Calculations with HSE06 in the unnamed plane-wave code are used to find which of 10 crystals that contain germanium reaches a bulk modulus of 203.2 GPa, within 6.0 GPa. We go through the candidates one by one.

Earlier calculations provide a useful starting point. The table lists the volume per atom of every candidate.

| candidate | structure | volume per atom (Å³) |
|---|---|---|
| Zn2Ge | antifluorite | 18.204 |
| GeO2 | I-42d | 16.560 |
| TaNbGe | I4/mmm | 17.188 |
| FeCoRuGe | F-43m | 12.625 |
| ZrNiGe2 | P4/nmm | 16.068 |
| CoGe2 | I4/mcm | 13.439 |
| NiSiGe | P4/nmm | 14.063 |
| Ca2SiGeO6 | Fm-3m | 9.707 |
| PtGe2 | Pnnm | 17.521 |
| InNi4Ge3 | Im-3m | 13.169 |

A trend from earlier results guides the choice. Among crystals that contain germanium, those whose volume per atom is larger mostly have a bulk modulus that is lower.

1. First in line is Ca2SiGeO6. The calculated bulk modulus is 224.4 GPa.
2. The value is above the target. We therefore choose InNi4Ge3, which has a larger volume per atom of 13.169 Å³, and obtain 144.4 GPa.
3. Too low. To bring the value up, we move to a smaller volume per atom. The next candidate is FeCoRuGe with 12.625 Å³, and it gives 210.4 GPa.

Let us take stock. The results so far, combined with the rule that guided our choices, say that the crystal we seek should have a volume per atom between 12.625 Å³ and 13.169 Å³. Checking the list of untried candidates, we find none in this range. The search therefore ends without a find. For comparison, the closest value seen across three runs was 210.4 GPa, for FeCoRuGe.